**Setting the density of NbAlPb2O6 (P4/mmm) by adjusting the biaxial strain in the (110) plane**

At which biaxial strain in the (110) plane does NbAlPb2O6 (P4/mmm) attain a density of 8.2 g/cm³ within 0.1 g/cm³? I address this question with PBEsol in VASP. Only the settings 0, +1.2, +2.4 and +3.6 % could be computed, so the answer has to be chosen from among them.

I begin at 0 %, where I find 8.6 g/cm³. At this point my result was too high. It is known that stretching a crystal usually lowers its density, so the next setting I chose was +1.2 %, and it yielded 8.5 g/cm³.

The last step went in the right direction but not far enough, so I continue to +2.4 %. This gives 8.4 g/cm³. I continue in the same direction to +3.6 %, as the previous step was too short. It gives 8.2 g/cm³. This is close enough to 8.2 g/cm³ to meet the tolerance, and I stopped there.